Task: find the share of P replaced by As that gave Al3Ga2InP6 (Cm) a formation energy of -0.3511 eV/atom, to within 0.0050 eV/atom. The calculations were done with PBEsol in the unnamed plane-wave code. Only 0, 33.3, 66.7, 83.3 and 100 % were open to calculation, so the answer had to be chosen from among these values.

Starting at 83.3 %, we found -0.3652 eV/atom. As the first value was too low and its trend unknown, a second run was made at 66.7 %, which gave -0.3815 eV/atom. Drawing a straight line through the last two results, we estimated the target at about 98 %. We ran at 100 %, the nearest available setting, and obtained -0.3500 eV/atom. The search was finished after three runs: at 100 %, the value came to -0.3500 eV/atom.